Matching a target band gap within a set of crystals of three elements

Target: a band gap of 0.255 eV, within 0.060 eV, among 13 crystals of three elements. Each candidate is calculated in turn with PBE+D3 in Quantum ESPRESSO 7.5. Prior to these calculations, all structures had been relaxed with r2SCAN.

The candidates, with their known mean atomic mass:

```
candidate,structure,mean atomic mass (u)
MgZn2O3,P6_3mc,34
Na5Sr2Bi3,I4/mmm,92
InAgS2,I-42d,72
CdZnS2,Ima2,60
Si7PbC8,P3m1,31
Mg2ZnO3,P-3m1,27
K2CuSb,Cmcm,66
Si3GeSn6,Cm,87
In3AsP2,Imm2,80
CuAg2Pb,Pmn2_1,122
SrSi2Ge2,P-3m1,58
AlInBi2,Amm2,140
In3SbP2,Imm2,88
```

Earlier results for crystals of three elements show that those with a higher mean atomic mass mostly have a smaller band gap. This was used to guide the choice. First candidate: Si3GeSn6. Result: 0.000 eV. To bring the result up, In3AsP2 is calculated next, with a lower mean atomic mass of 80 u. It gives 0.218 eV. The crystal sought has been found.